Worked example: tuning the maximum zone-centre phonon frequency without LO shift of AlGa2P3 (P3m1) through the biaxial strain in the (0001) plane

For AlGa2P3 (P3m1), we look for the biaxial strain in the (0001) plane at which the maximum zone-centre phonon frequency without LO shift comes to 440 cm⁻¹, allowing a deviation of 1 cm⁻¹. Each run uses PBEsol in VASP. Calculations are available only at the following settings: -1, 0, +1 and +2 %.

At +2 %, the first result is 432 cm⁻¹.

Since the opening run sat at an end of the available settings and fell short of the target, the search can move in one direction only. The next candidate is +1 %, which yields 436 cm⁻¹.

From a linear estimate based on the last two results, the target lies near 0.0 %. At 0 %, the closest setting, the result is 440 cm⁻¹.

Here the result meets the target within the tolerance, and the search is complete after three runs.